## Search over strain along [0001] under uniaxial stress for the target mean nearest-neighbour distance of AuPt (WC type)

At which strain along [0001] under uniaxial stress does the mean nearest-neighbour distance of AuPt (WC type) reach 2.787 Å, within 0.001 Å? We answer this with PBEsol calculations in VASP. The search is limited to the settings -1, -0.5, 0, +0.5 and +1 %.

We start at 0 % and obtain 2.783 Å.

Too low, and with only one run the right direction is unclear, so we probe -1 %, which returns 2.792 Å.

A linear estimate from the last two runs puts the target near -0.44 %. We run at -0.5 %, the closest available setting, and obtain 2.787 Å.

That is within the tolerance, which ends the search after three runs.